The ionisation energy of AlInP2 (P3m1) as a function of thickness of a film with (11-20) faces

We want to find the thickness of a film with (11-20) faces at which AlInP2 (P3m1) has an ionisation energy of 5.8 eV, to within 0.1 eV. The calculations use LDA in CP2K 2026.2. Before these calculations, the crystal structures were relaxed with a different method, PBEsol. Keep in mind that the runs are limited to 6, 10, 14 and 18 Å.

Starting at 18 Å, we obtain 5.4 eV. We started at the edge of the range and landed too low. From here the search can only go one way, so we try 10 Å. This gives 5.6 eV. That step went the right way but not far enough, so we go further, to 6 Å. It gives 5.8 eV. This is within the tolerance, and no further runs are needed.